**Finding the biaxial strain in the (001) plane at which Si3GeO8 (C2) reaches a set density**

At which biaxial strain in the (001) plane does the density of Si3GeO8 (C2) reach 2.735 g/cm³, within 0.010 g/cm³? I answer this with MACE-MPA-0+D3(BJ) calculations in MACE 0.3.16. The workflow only runs at a fixed set of settings, so I can choose among -1, 0, +1 and +2 % and no other values.

The first run, at 0 %, gives 2.767 g/cm³. The value so far is too high. Since stretching a crystal usually lowers its density, I moved to +2 %, which gave 2.657 g/cm³. A linear estimate from the last two runs puts the target near +0.6 %, so I run at +1 %, the closest setting available. It gives 2.712 g/cm³. Neither 0 % nor +1 % is close enough, although the target of 2.735 g/cm³ lies between their results and no setting sits between them. The better of the two is +1 % at 2.712 g/cm³. Drawing a straight line between the two results, I estimate about +0.6 %.